## Target minimum optical phonon frequency of LaC2 (I4/mmm): search over pressure

Which pressure gives LaC2 (I4/mmm) a minimum optical phonon frequency of 242 cm⁻¹, within 3 cm⁻¹? This is determined with PET-OMAD-S in UPET 0.3.1. The settings open to calculation are 0, 2.5, 5, 7.5 and 10 GPa, and no others.

First run at 0 GPa: 173 cm⁻¹. The result of the first run, made at an end of the range, is too low. Only settings on one side are left, and 5 GPa comes next, giving 224 cm⁻¹. Taking the last two runs as a straight line, the target falls at about 6.8 GPa. The closest setting available, 7.5 GPa, yields 234 cm⁻¹. A linear estimate through the last two results gives about 9.5 GPa. Nearest available is 10 GPa: 241 cm⁻¹. This meets the target within the tolerance. The search ends after four runs.